# Data on WMoO6 (single layer): biaxial strain in its plane and the resulting minimum direct gap

The aim is to find the biaxial strain in its plane at which the minimum direct gap of WMoO6 (single layer) reaches 2.34 eV, to within 0.02 eV. The minimum direct gap is calculated with PBE in VASP. Calculations are available only at the following settings: -0.8, 0, +0.8 and +1.6 %.

The search begins at 0 %, which gives 2.24 eV. That falls short of the target, but one point alone does not indicate which way to go. A second run at −0.8 % gives 2.13 eV. The last two runs, joined by a straight line, point to about +0.73 %. The nearest setting that can be used is +0.8 %, giving 2.35 eV. This is within the tolerance, and the search ends after three runs.